At which pressure does the volume per atom of CsYTi2O6 (P4/mmm) reach 11.99 Å³, within 0.03 Å³? Calculations with MACE-MPA-0 in MACE answer this. Calculations are available only at 0, 2.5, 5, 7.5 and 10 GPa.

The first result, at 2.5 GPa, is 12.28 Å³. So far the result is too high, and pressure lowers the volume per atom. The search therefore continues with 5 GPa, giving 12.12 Å³. By a straight line through the last two points the target lies at about 7.0 GPa. The run at 7.5 GPa, nearest to it, gives 11.98 Å³. At 7.5 GPa, with 11.98 Å³, the target of 11.99 Å³ is met after three runs.

The complete set of runs, in chronological order, is given in the table.

| pressure (GPa) | volume per atom (Å³) |
|---|---|
| 2.5 | 12.28 |
| 5 | 12.12 |
| 7.5 | 11.98 |